# Matching a desired formation energy within crystals that contain tungsten

Among 11 crystals that contain tungsten, the one with a formation energy of -0.701 eV/atom, within 0.030 eV/atom, was sought. The formation energy was calculated for one candidate at a time with PET-OMat-S in UPET 0.3.1.

Earlier calculations have provided the mean nearest-neighbour distance for each candidate. These values are given below.

\begin{tabular}{lrr}
\hline
candidate & structure & mean nearest-neighbour distance (Å) \\
\hline
Ti2AlW & P4/mmm & 2.75 \\
Ta2WMo2 & Cm & 2.73 \\
Co4Ir2WMo & Amm2 & 2.56 \\
W2MoSi6 & I4/mmm & 2.61 \\
TiCrWN3 & P-3m1 & 2.09 \\
CuWN2 & P6\_3/mmc & 2.14 \\
TaWN2 & P-3m1 & 2.22 \\
AlWN2 & P3m1 & 1.91 \\
NiW & Pmma & 2.61 \\
Cr3W2N5 & P-6m2 & 2.10 \\
LaWAs3 & R-3c & 2.63 \\
\hline
\end{tabular}

In the search, use was made of the tendency, seen in earlier results for crystals that contain tungsten, of a larger mean nearest-neighbour distance to go mostly with a higher formation energy.

The calculation for Cr3W2N5, taken first, gave -0.433 eV/atom. As the value exceeded the target, AlWN2, whose mean nearest-neighbour distance is smaller at 1.91 Å, was calculated next and gave -0.696 eV/atom. Since the result corresponds to the target of -0.701 eV/atom, this crystal was taken as the one sought.